In this example, runs with PBEsol in VASP 6.6.1 are made at different settings of pressure until the mean nearest-neighbour distance of BaCrSb2 (I4/mmm) lies within 0.01 Å of 2.92 Å. The admissible settings are 0, 1.5, 3, 4.5 and 6 GPa, and no values between them are computed.

The first run, at 0 GPa, gives 2.99 Å.

The current value is too high, and pressure usually brings the atoms closer together. Accordingly, 1.5 GPa is chosen next. It gives 2.96 Å.

From a linear estimate based on the last two runs, the target should be reached at roughly 3.5 GPa. The nearest available setting is 3 GPa, so the next run is made there. It gives 2.94 Å.

A straight line through the last two runs reaches the target at about 4.5 GPa. The nearest available setting is 4.5 GPa, which gives 2.92 Å.

This agrees with the target of 2.92 Å to within the tolerance, which ends the search after four runs.

The following table gives the runs in the sequence in which they were carried out.

| pressure (GPa) | mean nearest-neighbour distance (Å) |
|---|---|
| 0 | 2.99 |
| 1.5 | 2.96 |
| 3 | 2.94 |
| 4.5 | 2.92 |